For MnPt3 (Cu3Au type), the pressure is sought that yields a mean nearest-neighbour distance of 2.7207 Å, with a tolerance of 0.0020 Å. Answers are obtained from PBEsol calculations carried out with GPAW. Runs could be performed exclusively at 0, 3, 6 and 12 GPa, and no intermediate settings were considered.

A first calculation is made at 0 GPa, giving 2.7408 Å. The current value is too high. As pressure usually brings the atoms closer together, the appropriate next setting is 6 GPa, for which the calculation returned 2.7200 Å. This falls within the tolerance, and the search is accordingly concluded. An interpolation between the calculated points places exactly 2.7207 Å at about 5.80 GPa.